We seek the pressure at which HfTe2 (CdI2 type) has a c-axis Drude plasma energy of 2.76 eV, to within 0.04 eV. The c-axis Drude plasma energy is calculated with PBE+D3(BJ) using GPAW. Consider only 0, 2, 4, 6 and 8 GPa, since runs at any other setting are not possible here.

The run at 0 GPa returns 1.92 eV. At the outermost setting the value is too low. The remaining candidates all lie on one side, and the next is 4 GPa. This run gives 2.48 eV. The line through the two most recent results meets the target at roughly 6.0 GPa. Rounded to an available setting, this is 6 GPa, giving 2.60 eV. A linear estimate based on the last two runs gives about 8.7 GPa. At 8 GPa, the nearest available setting, the result is 2.77 eV. The value is accepted. In total, four runs were made.

For reference, every run is collected in the following table, in order of execution.

| pressure (GPa) | c-axis Drude plasma energy (eV) |
|---|---|
| 0 | 1.92 |
| 4 | 2.48 |
| 6 | 2.60 |
| 8 | 2.77 |